I go through 12 films with (10-10) faces that contain nickel one by one, calculating the surface energy with PET-OMat-S in UPET, until one is within 0.050 J/m² of 2.278 J/m². For each candidate the mean nearest-neighbour distance is already known from earlier calculations, as follows.

```
candidate           crystal structure    film  mean nearest-neighbour distance (Å)
NiBi(10-10)                 NiAs type  14.2 Å                                2.635
NiCu3Pt2(10-10)                 P-3m1   7.0 Å                                2.514
InNi3(10-10)                 P6_3/mmc   4.6 Å                                2.425
ZnNiTe2(10-10)                  P-3m1   7.3 Å                                2.657
Fe2Ni(10-10)                    P-3m1   3.5 Å                                2.304
NiPd5(10-10)                    P-3m1   4.8 Å                                2.574
Ni2Ge(10-10)                 P6_3/mmc   3.5 Å                                2.366
Mn3Ga2InNi6(10-10)              P-3m1  10.8 Å                                2.445
NiMoP2(10-10)                P6_3/mmc  14.5 Å                                2.320
ThInNi(10-10)                   P-62m  18.8 Å                                2.821
NiRuSi(10-10)                   P-62m  11.5 Å                                2.385
Ni2RuSi6(10-10)                 P-3m1  10.0 Å                                2.334
```

For films with (10-10) faces that contain nickel, earlier results suggest that the surface energy is mostly lower where the mean nearest-neighbour distance is larger. I pick candidates on that basis. For InNi3(10-10), the first candidate, the surface energy is 1.259 J/m². Too low, so next a crystal with a smaller mean nearest-neighbour distance: Fe2Ni(10-10), at 2.304 Å. It gives 2.286 J/m². That is the one. I stop here.